### Searching crystals that contain sulfur for a wanted density

We have 11 crystals that contain sulfur. We want one whose density is 3.5 g/cm³, give or take 0.1 g/cm³. The density comes from r2SCAN calculations in VASP 6.6.1, one crystal after another.

The mean atomic mass is already known for each candidate. The table lists it.

| candidate | mean atomic mass (u) |
|---|---|
| CuAgHgSiS4 (I-4) | 66.0 |
| Mg3Zn2Be3S8 (C2/m) | 30.4 |
| Cd4SeS3 (Cm) | 78.1 |
| GeBiSbS4 (I-4m2) | 75.9 |
| TiMoS4 (Cmmm) | 45.3 |
| Hf5S2N5 (C2/m) | 85.6 |
| TlCuS2 (P-4m2) | 83.0 |
| Mg2SeS (P4/nmm) | 39.9 |
| AlInCu2S4 (P-3m1) | 49.6 |
| MgCu5Se3S3 (P3m1) | 56.3 |
| SrAg2SnS4 (C2/m) | 68.8 |

Among crystals that contain sulfur, earlier results link mean atomic mass and density: those with a higher mean atomic mass mostly have a higher density. This helps us pick.

We start with MgCu5Se3S3. The result is 4.8 g/cm³.

Too high. We move to a lower mean atomic mass and pick TiMoS4, whose mean atomic mass is 45.3 u. This gives 3.9 g/cm³.

A straight line through the last two results puts the target at a mean atomic mass of about 40.4 u. Of the remaining candidates, Mg2SeS comes nearest (39.9 u). It gives 3.5 g/cm³.

That matches the target. The search stops here.